### Finding the strain along [100] under uniaxial stress that gives MgZn2CdO4 (Amm2) the wanted mean nearest-neighbour distance

Here the target is a mean nearest-neighbour distance of 2.0136 Å for MgZn2CdO4 (Amm2), within 0.0004 Å, and the quantity we vary is the strain along [100] under uniaxial stress. Calculations are done with MACE-MPA-0 in MACE 0.3.16. Keep in mind that calculations are available only at -1, 0, +1 and +2 %, so the answer has to be one of these settings.

The calculation at +1 % comes out at 2.0194 Å. So far the result is too high. Recall that stretching a crystal usually moves its atoms apart. Following that, we try 0 % next and obtain 2.0164 Å. A straight line through the last two runs reaches the target at about -0.9 %. The nearest available setting is -1 %, which gives 2.0135 Å. The result lies within the tolerance, and we are done.